## Selection by effective hole mass within crystals of four elements

A search was undertaken among 10 crystals of four elements for an effective hole mass of 0.66 mₑ, within 0.06 mₑ. Candidates are treated individually, with PBEsol in VASP. Earlier calculations provide the band gap for every candidate, as set out in the following table.

```json
[
  {"candidate": "YNbNi2Sn2 (R3m)", "band gap (eV)": 0.4},
  {"candidate": "Li2ScBiS4 (C2/m)", "band gap (eV)": 1.5},
  {"candidate": "Ga4InSb2P3 (Cm)", "band gap (eV)": 0.3},
  {"candidate": "Al3GaSbAs3 (Ima2)", "band gap (eV)": 0.5},
  {"candidate": "MnTl4SnF12 (R-3m)", "band gap (eV)": 2.1},
  {"candidate": "BePb3SeS3 (R3m)", "band gap (eV)": 0.4},
  {"candidate": "YZrNO2 (Pmma)", "band gap (eV)": 0.9},
  {"candidate": "ZrHfSN2 (Cm)", "band gap (eV)": 0.9},
  {"candidate": "LaScNb2O8 (I-4)", "band gap (eV)": 3.5},
  {"candidate": "RbScTi2O6 (I-42m)", "band gap (eV)": 1.9}
]
```

Among crystals of four elements, earlier results indicate that a larger band gap mostly goes with a larger effective hole mass. The selection of candidates is guided accordingly.

1. The first candidate is RbScTi2O6, whose effective hole mass comes out as 1.07 mₑ.
2. Since the value exceeds the target, the next candidate was chosen with a smaller band gap. This is Li2ScBiS4, at 1.5 eV, and the result was 0.66 mₑ.

The result matches the target of 0.66 mₑ, so this is the crystal that was looked for.